## Finding the pressure at which Zr4As4C (I4/mmm) reaches a wanted mean nearest-neighbour distance

Using VASP 6.6.1 with PBEsol, we search for the pressure at which the mean nearest-neighbour distance of Zr4As4C (I4/mmm) equals 2.476 Å, allowing 0.003 Å. Runs can be performed at 0, 1.5, 3 and 6 GPa, but not at any intermediate setting.

Our first run is at 6 GPa and gives 2.451 Å. Given that pressure usually brings the atoms closer together, we step from a result that is too low to 1.5 GPa. There we find 2.490 Å.

By a linear estimate the target lies near 3.1 GPa. The nearest setting we can use is 3 GPa, which gives 2.476 Å. The result falls within the tolerance, and no further runs are needed.